Search over strain along [001] under uniaxial stress for a target minimum direct gap in ZnCdHg2Te4 (Pmm2)

We asked at which strain along [001] under uniaxial stress the minimum direct gap of ZnCdHg2Te4 (Pmm2) reaches 0.759 eV, to within 0.003 eV, and answered this with HSE06 calculations in VASP. All structures were taken from an earlier relaxation with r2SCAN. Runs could be performed only at -2.4, -1.2, 0, +1.2 and +2.4 %.

The search begins at 0 %, with a result of 0.726 eV. This is too low, and a single run does not show in which direction to move, so a second run was made at +2.4 %. It gives 0.667 eV. The linear estimate based on the last two runs is about −1.3 %. At −1.2 %, the nearest setting available, the result is 0.751 eV. The last step helped but was not large enough. A run further on, at −2.4 %, gives 0.758 eV. This is within the tolerance, so the search is complete.